This entry finds the biaxial strain in the (0001) plane at which the in-plane stress of Al3GaO6 (R-3) reaches -6.2 GPa, within 1.0 GPa. Calculations with MACE-MPA-0+D3(BJ) in MACE 0.3.16 supply each value. Runs are possible at -2, -1, +1 and +2 % only.

Starting at +2 %, the calculation gives 9.9 GPa. So far the result is too high, and more stretching needs more tensile stress. The next run therefore uses +1 % and yields 5.2 GPa.

The last two runs, joined by a straight line, point to about -1.4 %. The search takes -1 %, the nearest available, and obtains -5.6 GPa. This meets the target of -6.2 GPa within the tolerance, so no further run follows.